At which share of Ge replaced by C does the lattice parameter a of Si3Ge (R-3) reach 9.03 Å, within 0.06 Å? This section answers the question with PET-MAD-S 1.6 calculations in UPET 0.3.1. Calculations are available at 0, 25, 50, 75 and 100 % and at no other settings.

As a starting point, we take 50 %. The result is 8.88 Å. The result lies too low. One point alone does not show the trend, so we add a run at 0 %, which yields 9.52 Å. Between 0 % and 50 %, the value passes the target. So the next run is at 25 %, and it yields 9.19 Å. No available setting meets the tolerance. The neighbouring settings 25 % and 50 % give results on either side of 9.03 Å, and of these 50 % comes closest with 8.88 Å. Interpolating linearly between them, the target would be reached at about 38 %.